We screened 8 crystals that contain nitrogen for an elastic constant C33 of 230.70 GPa, within 10.00 GPa, by calculating one candidate at a time with HSE06 in VASP.

Earlier calculations had provided the mean nearest-neighbour distance for every candidate, as summarised in the following table.

```
candidate           mean nearest-neighbour distance (Å)
B2AsN (P-4m2)                                      1.77
B2PN (P-4m2)                                       1.73
AlN (wurtzite)                                     1.89
Al4GaAs3N2 (I-4m2)                                 2.21
Al4CN2O (I-42m)                                    1.91
Al4SeCN2 (I-42m)                                   1.99
GaN (wurtzite)                                     1.95
Al4CSN2 (I-42m)                                    1.97
```

Candidates were chosen according to earlier findings for crystals that contain nitrogen, in which a larger mean nearest-neighbour distance mostly accompanied a lower elastic constant C33. We began with AlN, which gave 385.34 GPa. The value lay above the target, and the search moved to a larger mean nearest-neighbour distance. The candidate Al4SeCN2, with a mean nearest-neighbour distance of 1.99 Å, gave 201.96 GPa. The last two results, joined by a straight line, pointed to a mean nearest-neighbour distance of about 1.97 Å. Among those left, Al4CSN2 was closest at 1.97 Å, and it gave 225.44 GPa. The target was met by Al4CSN2, at 225.44 GPa, after three runs.